You want to know what share of Ti replaced by Ni brings the lattice parameter a of Ti (hcp) to 2.544 Å, give or take 0.020 Å. I find out with MACE-MPA-0 in MACE. Keep in mind that the setup allows 0, 25, 62.5, 75 and 100 % and nothing else.

At 0 %, the first run comes out at 2.919 Å. The first run was made at an extreme of the available settings, and the value obtained was too high. Only the settings on one side therefore remain, and 25 % is taken next. It gives 2.766 Å. From the last two runs, a linear estimate gives about 61 %. The nearest available setting is 62.5 %, and there I get 2.597 Å. A straight line through the last two runs reaches the target at about 74 %. The nearest setting available is 75 %, and it gives 2.551 Å. That is within the tolerance, and the search stops here.